To locate the share of As replaced by Sb at which Al3As2P (Cm) attains a mean nearest-neighbour distance of 2.4495 Å within 0.0050 Å, we performed PBE calculations in VASP at several settings. Only the settings 0, 25, 50, 75 and 100 % are admissible in the runs, which means that the search proceeds over these values alone.

Starting at 100 %, we obtain 2.5168 Å. The extreme setting used in the first run produced a value that was too high, which leaves only one side of the range open. The run with 50 % follows and gives 2.4613 Å. The last step went in the right direction but not far enough, so we continue further to 0 %, which gives 2.4262 Å. Drawing a straight line through the two most recent results, we estimate that the target is reached near 33 %. We therefore run at 25 %, the closest available setting, and obtain 2.4460 Å. With this value inside the tolerance, the search is complete after four runs.